# A target volume per atom among crystals of space group P4/nmm

Among 12 crystals of space group P4/nmm, we look for one with a volume per atom of 28.625 Å³, to within 0.600 Å³. Calculations use PBE in the unnamed code, one candidate per run.

For each candidate, the mean atomic mass is known in advance:

| candidate | mean atomic mass (u) |
|---|---|
| Ta5N | 153.1 |
| EuAgSeF | 89.4 |
| NbP | 61.9 |
| PbB2 | 76.3 |
| ZnOsTe | 127.7 |
| ZnO | 40.7 |
| CsSb2 | 125.5 |
| Mo2As | 88.9 |
| ZrTiN | 51.0 |
| TaBiO | 135.3 |
| LaN | 76.5 |
| AgSi | 68.0 |

The choice is guided by earlier results for crystals of space group P4/nmm, where a higher mean atomic mass mostly went along with a larger volume per atom. We start with CsSb2. Its volume per atom comes out as 44.445 Å³. That result is too high, so a crystal with a lower mean atomic mass comes next: ZrTiN, whose mean atomic mass is 51.0 u. It gives 14.188 Å³. Drawing a straight line through the two latest results gives a mean atomic mass of about 86.5 u. We take Mo2As, at 88.9 u the closest of those left, and get 15.824 Å³. Because the result is too low, EuAgSeF is calculated next. Its mean atomic mass of 89.4 u is higher, and it yields 20.503 Å³. The search comes up empty this time. Every result so far, together with the rule we followed, points to a mean atomic mass between 89.4 u and 125.5 u for the wanted crystal. Yet no untried candidate has a value in that window. EuAgSeF came closest, with 20.503 Å³.